# Search among point defects in crystals that contain scandium for a given substitution energy

Among 8 point defects in crystals that contain scandium, one with a substitution energy of 1.065 eV (within 0.100 eV) is sought. Candidates are calculated one after the other with PBEsol in the unnamed plane-wave code. For each candidate, change in volume per atom is already known from earlier calculations and is listed here:

```
candidate	crystal structure	defect	change in volume (%)
ScCu2N2Cl	P-6m2	Sr-doped, cell of 24 atoms	3.803
Sc2C	CdI2 type	Mg-doped, cell of 27 atoms	-0.340
Sc2InN3	P-3m1	C-doped, cell of 24 atoms	0.950
MgScGaSnN4	Pm	Si-doped, cell of 32 atoms	4.344
Sc3Zn2InO8	Cm	Zr-doped, cell of 28 atoms	1.331
Sc2Au2GeSn	P-4m2	Zr-doped, cell of 24 atoms	0.244
Sc3Ga2InN6	Cm	O-doped, cell of 24 atoms	0.052
ScInCu2O4	P-3m1	Cd-doped, −1% biaxial strain in the (0001) plane, cell of 32 atoms	0.252
```

Since earlier results for point defects in crystals that contain scandium show that a higher substitution energy is mostly found together with a larger change in volume per atom, the candidates were chosen accordingly. The search begins with Zr-doped Sc3Zn2InO8. Its substitution energy comes out as 1.450 eV. To bring the result down, C-doped Sc2InN3 was tried, having a smaller change in volume per atom of 0.950 %. It gives 3.934 eV. Contrary to the rule of thumb, C-doped Sc2InN3 moved the result away from the target. Change in volume per atom alone does not decide the outcome, and the search goes on. As the result is above the target, Mg-doped Sc2C was chosen next for its smaller change in volume per atom (−0.340 %). This gives 1.002 eV. The result lies within tolerance, so this is the crystal being searched for.